Which of the crystals of three elements has the wanted maximum zone-centre phonon frequency without LO shift

The aim is to find, among 12 crystals of three elements, one with a maximum zone-centre phonon frequency without LO shift of 465 cm⁻¹, within 20 cm⁻¹. Candidates are calculated one by one with LDA in GPAW.

Each candidate's bulk modulus is already known from earlier calculations, as listed below.

| candidate | structure | bulk modulus (GPa) |
|---|---|---|
| BaNaAs | P-6m2 | 34.0 |
| Na3BiSe4 | I-43m | 23.7 |
| ScRhS | half-Heusler | 144.8 |
| Si6SnPb | P-42m | 75.6 |
| YCdPb | half-Heusler | 57.9 |
| BaCa2Sb2 | P-3m1 | 35.2 |
| SiSnC2 | P-4m2 | 184.3 |
| Be2BiI | P3m1 | 29.4 |
| KSnBi | P6_3mc | 24.3 |
| LiAlS2 | R-3m | 70.6 |
| HfTiN2 | P-6m2 | 301.4 |
| ZrGeO4 | I-4m2 | 196.7 |

Earlier results for crystals of three elements suggest that a higher bulk modulus usually comes with a higher maximum zone-centre phonon frequency without LO shift. The search uses this. The search starts with ZrGeO4, which gives 731 cm⁻¹. The result exceeds the target, so a crystal with a lower bulk modulus follows. Si6SnPb, with 75.6 GPa, gives 455 cm⁻¹. That matches 465 cm⁻¹ within the tolerance. The search stops after two runs.